Finding the biaxial strain in the (10-10) plane that gives FePd (R-3m) the wanted mean nearest-neighbour distance

At which biaxial strain in the (10-10) plane does the mean nearest-neighbour distance of FePd (R-3m) come to 2.64 Å, within 0.01 Å? We answer this with PBE calculations in VASP 6.6.1. Calculations are only available at the following settings: -3, -2, -1 and 0 %.

We start at 0 %, which gives 2.68 Å.

So far the result is too high. We know that stretching a crystal usually moves its atoms apart, and that points the search toward −1 %. The run with −1 % gave 2.66 Å.

From a straight line through the two latest points, the target should lie near −2.0 %. At −2 %, the nearest available setting, we get 2.64 Å.

This meets the target of 2.64 Å within the tolerance, so no further runs are needed.